The question here is what pressure brings the density of ZrAl3 (I4/mmm) to 4.452 g/cm³, to within 0.030 g/cm³. Calculations with PET-OMat-S in UPET 0.3.1 answer it. The runs are limited to the following settings: 0, 5, 10 and 15 GPa.

Starting point 0 GPa, result 4.095 g/cm³. The value so far is too low. Since pressure raises the density, the next run goes to 5 GPa, which gives 4.290 g/cm³. A linear estimate gives about 9.2 GPa. The closest available setting is 10 GPa, with 4.458 g/cm³. Close enough to the target of 4.452 g/cm³. Done after three runs.